The aim of this part was to find the strain along [001] under uniaxial stress at which the volume per atom of NiSi2 (fluorite) reached 13.429 Å³, within 0.008 Å³. To answer this, calculations were run with MACE-MPA-0 in MACE 0.3.16. Calculations could be done only for the settings -2.4, -1.2, 0, +1.2 and +2.4 %, and no values between or beyond these were available.

The first run, at -2.4 %, gave 13.393 Å³.
At this point the value was too low. From physics, stretching a crystal usually gives it more volume. Following this, -1.2 % was run next and gave 13.430 Å³.
The result was within the tolerance, and the search ended here after two runs.